**Search among crystals of space group R3m for a set net spin moment per atom**

Search among 13 crystals of space group R3m for a net spin moment per atom of 0.745 μB, tolerance 0.050 μB. Method: PBEsol in SIESTA, one candidate per run. The table lists the mean nearest-neighbour distance for each candidate, from earlier calculations.

| candidate | mean nearest-neighbour distance (Å) |
|---|---|
| MgMnTe2 | 2.730 |
| HfVSiC | 2.235 |
| AlFeAs2O6 | 1.876 |
| MnCdTe2 | 2.730 |
| CoCu2Ag3Sn2 | 2.708 |
| CoNi4AgSn2 | 2.518 |
| Hf2Ti2N3 | 2.158 |
| MnCdSe2 | 2.548 |
| AlFeAs2S6 | 2.291 |
| CrAgS2 | 2.380 |
| AlWMo3S8 | 2.316 |
| CrAgTe2 | 2.716 |
| MnCdS2 | 2.421 |

Guide for the choice: among crystals of space group R3m, a larger mean nearest-neighbour distance has mostly come with a larger net spin moment per atom in earlier results. AlWMo3S8 is calculated first and gives 0.000 μB. The value falls short. A crystal with a larger mean nearest-neighbour distance should help. CoCu2Ag3Sn2, at 2.708 Å, gives 0.184 μB. The result is below target. We move to a larger mean nearest-neighbour distance and pick MgMnTe2 (2.730 Å). Result: 1.250 μB. Too high. Next is a crystal with a smaller mean nearest-neighbour distance: CrAgTe2, at 2.716 Å. It gives 0.755 μB. This crystal fits the target 0.745 μB. The search ends here, after four runs.